Identification of a crystal with a given density among crystals of space group P-4m2

One of 8 crystals of space group P-4m2 is to be identified whose density comes to 3.424 g/cm³, within 0.100 g/cm³. The candidates are calculated in turn with PBEsol in the unnamed plane-wave code. The mean atomic mass of each candidate is already known and is listed in the following table.

```
candidate  mean atomic mass (u)
ScTaO4                    48.32
Zn3CdTe4                 102.37
Al2O3                     20.39
In2O3                     55.53
Zn2SeO                    56.43
Ga2O3                     37.49
MgZnCd2O4                 47.31
GaAgSe2                   83.88
```

In earlier results for crystals of space group P-4m2, the mean atomic mass and the density mostly rise together, a higher mean atomic mass corresponding to a higher density. This trend directs the search.

The first candidate is GaAgSe2, whose density comes out as 5.732 g/cm³. Since the value is too high, the search moves to a lower mean atomic mass and takes Ga2O3 (37.49 u), which yields 5.528 g/cm³. The result exceeds the target. The next candidate is therefore Al2O3, whose mean atomic mass is lower at 20.39 u. Its result is 3.314 g/cm³. The search ends without a match. Judging by the results so far and by the rule that guided the search, the wanted crystal should have a mean atomic mass between 20.39 u and 37.49 u, yet none of the untried candidates falls in that interval. The closest result was that of Al2O3, at 3.314 g/cm³.